Calculations with r2SCAN in GPAW 26.7.0 search 13 crystals of space group Fm-3m for a shear modulus of 19.8 GPa, within 1.0 GPa. One candidate is calculated at a time. The table lists the candidates with their volume per atom. The values come from earlier calculations.

```
candidate   volume per atom (Å³)
Cs2NaYCl6                   30.9
Li3Ag                       16.9
Cs2AgBiBr6                  36.6
AlAg3                       16.7
Nb3Ag                       17.8
K2PtCl6                     25.7
Cs2PtI6                     43.1
Cs2PtCl6                    30.3
Cs2NaInCl6                  29.4
Rh7W                        14.1
Rb2PtCl6                    27.3
NbAg3                       17.3
Li6MnCl8                    18.2
```

Among crystals of space group Fm-3m, a larger volume per atom mostly goes with a lower shear modulus, according to earlier results. The search made use of this.

1. The search begins with Cs2NaInCl6, which gives 13.6 GPa.
2. This lies below the target. A smaller volume per atom is needed. Rb2PtCl6 has 27.3 Å³ and gives 9.5 GPa.
3. The result for Rb2PtCl6 moved away from the target. This goes against the rule of thumb. The volume per atom is not all that counts. The search continues. To bring the result up, a candidate with a smaller volume per atom is needed. The next calculation is for K2PtCl6, with a volume per atom of 25.7 Å³, and gives 10.1 GPa.
4. The result is below the target. So the next candidate has a smaller volume per atom: Li6MnCl8, at 18.2 Å³. It gives 20.4 GPa.

The crystal meets the condition. The search took four runs.